Calculations with PBEsol in the unnamed plane-wave code tell us at which share of Ti replaced by V the lattice parameter b of TiO2 (Pbca) equals 8.937 Å within 0.010 Å. Only the settings 0, 37.5, 50, 87.5 and 100 % are available for a run, and the search stays within them.

Starting at 50 %, we find 9.018 Å.

This is too high, and a single run does not show which way to go. A second run at 37.5 % gives 9.059 Å.

A linear estimate from the last two runs puts the target near 75 %. We run the nearest available setting, 87.5 %, and obtain 8.942 Å.

That is close enough to the target of 8.937 Å, and the search ends here.